Search among 12 crystals that contain lead for a band gap of 3.14 eV (tolerance 0.10 eV). Each candidate run separately, RPBE in Quantum ESPRESSO. Structures relaxed beforehand with PBE. Candidates with their known mean atomic mass:

| candidate | structure | mean atomic mass (u) |
|---|---|---|
| Pb8TeSeS6 | R-3m | 129 |
| AuSn2Pb2 | Aea2 | 170 |
| ZnPb | CsCl type | 136 |
| BaTiSnPbO6 | P4/nmm | 61 |
| BaTiSnPbO6 | F-43m | 61 |
| Sc2ZrPbO6 | Pmn2_1 | 48 |
| AuGe2Pb2 | Aea2 | 151 |
| ScTaPb2O6 | Fm-3m | 74 |
| Pt3Pb2TeS | R3m | 166 |
| ZrTi2Pb3O9 | Pm | 64 |
| TiNbPb2O6 | P4/mmm | 65 |
| Ba2Zn3PbO6 | C2 | 64 |

Previous results for crystals that contain lead: higher mean atomic mass, mostly smaller band gap. Used to order the candidates.

Run 1, ZnPb: band gap 0.00 eV.

To bring the result up, Sc2ZrPbO6 is calculated next, with a lower mean atomic mass of 48 u. It gives 3.13 eV.

This crystal fits. No further candidates checked.